# Search over biaxial strain in the (0001) plane for a given in-plane stress of BaO (NiAs type)

For BaO (NiAs type), we look for the biaxial strain in the (0001) plane at which the in-plane stress equals 0.9 GPa within a tolerance of 0.2 GPa. The answer is found by running PBE+D3(BJ) calculations in GPAW at several settings. Because runs are possible only at -1, -0.5, +0.5 and +1 %, any setting outside this list lies beyond what the data set can address.

At +1 %, the starting point, the calculation yields 1.6 GPa. The result up to here was too high. Given that more stretching needs more tensile stress, the appropriate next setting was +0.5 %, and it gave 0.8 GPa. The result falls within the tolerance around the target 0.9 GPa, which ended the search after two runs. By interpolation between the calculated points, the value would be exactly 0.9 GPa at about +0.562 %.